The task: find one of 12 crystals that contain oxygen whose band gap is 3.0 eV, within 0.3 eV. We calculate candidates one by one with HSE06 in VASP. LDA provides the relaxed structures. The calculations here start from them. The table gives the known mean atomic mass of each candidate.

| candidate | structure | mean atomic mass (u) |
|---|---|---|
| TiMnPb2O6 | P4/mmm | 61 |
| Ba2CaZr4PbO12 | I4/mmm | 54 |
| La2SO2 | P-3m1 | 68 |
| NiO | zinc blende | 37 |
| Ba6SnPbO2 | P4/mmm | 118 |
| In2O3 | R-3c | 56 |
| Hf3TiO8 | Immm | 59 |
| ZnO | zinc blende | 41 |
| ZrHfTi2O8 | Pm | 41 |
| PbTiO3 | P4mm | 61 |
| SiGeO4 | F-43m | 27 |
| Si2N2O | Cmc2_1 | 20 |

The choice follows a trend from earlier results for crystals that contain oxygen: a higher mean atomic mass mostly comes with a smaller band gap.

1. The first candidate is ZrHfTi2O8. Its band gap comes out as 5.1 eV.
2. This is too high. So we pick a crystal with a higher mean atomic mass: TiMnPb2O6, with 61 u. It gives 0.0 eV.
3. A straight line through the last two results puts the target at a mean atomic mass of about 49 u. Ba2CaZr4PbO12 comes nearest among those left, with 54 u. It gives 5.0 eV.
4. We draw a straight line through the last two points. It predicts the target near a mean atomic mass of 57 u. The closest remaining candidate is In2O3 (56 u). Its result is 2.9 eV.

Target met: In2O3 yields 2.9 eV. This takes four runs.